Using the thickness of a film with (110) faces to reach a target minimum direct gap for InAs (zinc blende)

In this example, the question is at which thickness of a film with (110) faces the minimum direct gap of InAs (zinc blende) reaches 1.19 eV, within 0.05 eV. To answer it, we run calculations with HSE06 in VASP 6.6.1. The structures used here were relaxed beforehand with a different method, PBE. For this question, the allowed settings are 4.4, 6.6, 8.8 and 10.9 Å. A run at any other setting is not possible.

Our first try is at 8.8 Å, and it gives 1.40 eV.

This value is above the target, and one point alone does not show the direction to move. A second run at 10.9 Å gives 1.18 eV. That is within the tolerance, so 10.9 Å is the answer, with 1.18 eV after two runs.